For GeBiSbTe4 (I-4m2), we look for the pressure that brings the volume per atom to 33.65 Å³, within 0.08 Å³. Each run uses PW91 in SIESTA. The runs are limited to 0, 0.5, 1 and 2 GPa, and nothing in between.

At 0 GPa, our first calculation gives 34.04 Å³. Right now we are too high. Here the physics helps: pressure lowers the volume per atom. That points us to 0.5 GPa, which gives 33.63 Å³. This one lands close enough to 33.65 Å³, inside the tolerance, and the search ends. Interpolating between our runs, exactly 33.65 Å³ lies at about 0.476 GPa.